Matching a target volume per atom within crystals of space group P4/nmm

Among 11 crystals of space group P4/nmm, we look for a volume per atom of 13.4 Å³, within 0.4 Å³, by computing one candidate at a time with MACE-MPA-0+D3(BJ) in MACE.

For every candidate, the mean atomic mass is already known and appears in the table below.

```
candidate    mean atomic mass (u)
Na2ScH4ClO4                    16
Sb2S2O                         65
NaLiO                          15
Na2InH4ClO4                    22
BiClO                          87
Na2BH4ClO4                     13
Na2GaH4ClO4                    18
Na2AlH4ClO4                    15
LiHO                            8
ZrSiTe                         82
LaCuTeO                        87
```

Earlier results for crystals of space group P4/nmm show that those with a higher mean atomic mass mostly have a larger volume per atom, and this guides the choice of candidates.

1. The search begins with NaLiO, which yields 9.8 Å³.
2. To bring the value up, we move to Na2InH4ClO4, which has a higher mean atomic mass (22 u). Its result is 13.5 Å³.

With this result inside the tolerance, the search identifies this crystal and concludes after two runs.